**Strain along [001] under uniaxial stress required for a given volume per atom of ZnCd2Te3 (I-4m2)**

For ZnCd2Te3 (I-4m2), the strain along [001] under uniaxial stress is varied until the volume per atom equals 30.825 Å³ within 0.007 Å³. Each run uses PET-OMAD-S+D3(BJ) in UPET. The available settings are restricted to -3, -2, -1 and 0 %.

Starting point: 0 %, with a result of 30.871 Å³. So far the result is too high. It is known that stretching a crystal usually gives it more volume. The next setting is therefore -1 %, and it yields 30.824 Å³.

Result 30.824 Å³ at -1 % satisfies the target. The search ends after two runs. By interpolation, the value would equal 30.825 Å³ exactly at about -0.98 %.